Determination of the strain along [0001] under uniaxial stress that gives Co6NiPt (P-6m2) a prescribed mean nearest-neighbour distance

This entry determines the strain along [0001] under uniaxial stress at which Co6NiPt (P-6m2) attains a mean nearest-neighbour distance of 2.484 Å, within a tolerance of 0.001 Å. The calculations use SevenNet-l3i5 and were run in SevenNet. Calculations can be performed only at the following settings: -1.6, -0.8, 0, +0.8 and +1.6 %.

The search begins at 0 %, where the value obtained is 2.501 Å. The next run uses −1.6 % and gives 2.484 Å. This setting was chosen because the value so far was too high, and stretching a crystal usually moves its atoms apart. This result agrees with the target of 2.484 Å within the tolerance, and the search ends after two runs.